### Selecting from crystals that contain oxygen by their band gap

Using PBE+D3(BJ) in CP2K, we calculate the band gap of 16 crystals that contain oxygen one at a time until one comes to 3.64 eV, within 0.20 eV.

Before starting, we gather the mean nearest-neighbour distances of the candidates from earlier calculations, as shown in the table below.

| candidate | mean nearest-neighbour distance (Å) |
|---|---|
| Li2O (antifluorite) | 1.9713 |
| HgSO4 (F-43m) | 1.6118 |
| BaMgCdTeO6 (F-43m) | 2.1512 |
| Mg2P2O7 (C2/m) | 1.6380 |
| Ga2O3 (C2/m) | 1.8877 |
| SnPbSeO2 (I4mm) | 2.4233 |
| MgCd4O5 (R3m) | 2.1461 |
| BaCaMgTeO6 (F-43m) | 2.1527 |
| Li2O (Pn-3m) | 1.7810 |
| H3OF (Pnma) | 1.1206 |
| ZnSn5O6 (Pmm2) | 2.1796 |
| CdH2O2 (P-3m1) | 1.2497 |
| Li2GeO3 (Cmc2_1) | 1.8135 |
| ZnCO3 (R-3c) | 1.4638 |
| MgO (P4_2/mnm) | 1.9601 |
| Zn3SO2 (Imm2) | 2.0482 |

Within crystals that contain oxygen, earlier results show the mean nearest-neighbour distances and band gaps mostly moving in opposite directions, with a larger mean nearest-neighbour distance usually meaning a smaller band gap. This is what guides our choice. Our first choice is Zn3SO2. Its band gap is 0.52 eV. Since this falls short, the next candidate should have a smaller mean nearest-neighbour distance. We take ZnCO3, with 1.4638 Å, and get 3.63 eV. Its value matches the target of 3.64 eV within the tolerance, so this is the crystal the search was meant to find.